The aim is to find the biaxial strain in the (0001) plane at which the volume per atom of Mg8TeSe3S4 (P3m1) comes to 25.26 Å³, within 0.04 Å³. Calculations with PET-OMat-S+D3(BJ) in UPET are used for this. Runs can be carried out at the following settings only: 0, +0.75, +1.5 and +2.25 %.

The first run, at 0 %, gives 24.76 Å³. As stretching a crystal usually gives it more volume, and the present result is too low, the setting +0.75 % lies on the appropriate side. Its run gives 24.98 Å³. From a straight line through the last two points, about +1.70 % is expected to meet the target. The nearest setting is +1.5 %, and it gives 25.18 Å³. The last step went the right way but not far enough, so the next run is at +2.25 %. It gives 25.38 Å³. Result: no setting found. The target (25.26 Å³) lies between the values from +1.5 % and +2.25 %, two neighbouring settings, and both miss the tolerance. The closest value is 25.18 Å³, from +1.5 %. A linear estimate between them gives about +1.80 %.